Target: volume per atom of 12.05 Å³ for Ni3Pd (Fm-3m), within 0.02 Å³. Setting to vary: pressure. Calculations with PBE in GPAW. Settings are limited to 0, 2.5, 5 and 7.5 GPa. Other values cannot be run.

Run 1, at 0 GPa, gives 12.22 Å³.

2.5 GPa is next, because pressure lowers the volume per atom and the value so far is too high. It gives 12.06 Å³. This is within the tolerance of the target. The search ends.